Finding the strain along [111] under uniaxial stress that gives ZrN (rock salt) a target Fermi velocity

The aim is to find the strain along [111] under uniaxial stress at which ZrN (rock salt) has a Fermi velocity of 9.850 ×10⁵ m/s (tolerance 0.020 ×10⁵ m/s). Calculations were run with PBE in CP2K. The available settings are limited to 0, +1, +2 and +3 %.

The first run, at 0 %, gives 10.290 ×10⁵ m/s. The first run used a setting at one end of the available range, and its value was too high. Only settings on one side therefore remain, and the next is +1 %, which gives 10.159 ×10⁵ m/s. A straight line through the last two runs reaches the target at about +3.4 %. The nearest available setting is +3 %, which gives 9.839 ×10⁵ m/s. As this is close enough to the target of 9.850 ×10⁵ m/s, no further runs were needed.